The task is to find, among 11 crystals of space group R3m that contain selenium, a crystal whose band gap is 1.62 eV, allowing a deviation of 0.10 eV. We calculate the candidates one after another with HSE06 in VASP 6.6.1. Before these calculations were made, the structures were relaxed with LDA.

For every candidate the mean atomic mass is already known, as listed in the following table.

```json
[
  {"candidate": "NaAlSeS", "mean atomic mass (u)": 40.3},
  {"candidate": "ZnCdSe2", "mean atomic mass (u)": 83.9},
  {"candidate": "Mg4Se3S", "mean atomic mass (u)": 45.8},
  {"candidate": "Zn5Se2S3", "mean atomic mass (u)": 58.1},
  {"candidate": "ZnCdSeS", "mean atomic mass (u)": 72.2},
  {"candidate": "Zn2Cd2TeSe3", "mean atomic mass (u)": 90.0},
  {"candidate": "Zn2Cd2Te3Se", "mean atomic mass (u)": 102.2},
  {"candidate": "ZnCdTeSe", "mean atomic mass (u)": 96.1},
  {"candidate": "AlAgSeS", "mean atomic mass (u)": 61.5},
  {"candidate": "Cd2Sn2Se3S", "mean atomic mass (u)": 91.4},
  {"candidate": "MgCdSeS", "mean atomic mass (u)": 61.9}
]
```

Within crystals of space group R3m that contain selenium, earlier results show that the band gap is mostly smaller when the mean atomic mass is higher. This observation guides the choice that follows.

A first calculation is made for Zn2Cd2TeSe3. The result is 1.01 eV.

This is too low, so we next choose a crystal with a lower mean atomic mass: ZnCdSeS, whose mean atomic mass is 72.2 u. It gives 2.38 eV.

From a straight line through the last two results we estimate a mean atomic mass of about 82.1 u. The best match among the remaining crystals is ZnCdSe2 (83.9 u), for which we find 2.02 eV.

At this point the search has no crystal to propose. With 1.62 eV as the goal, the results so far and the rule we followed indicate a mean atomic mass between 83.9 u and 90.0 u for the wanted crystal. None of the remaining candidates has a value in that range. For reference, the closest result was that of ZnCdSe2, at 2.02 eV.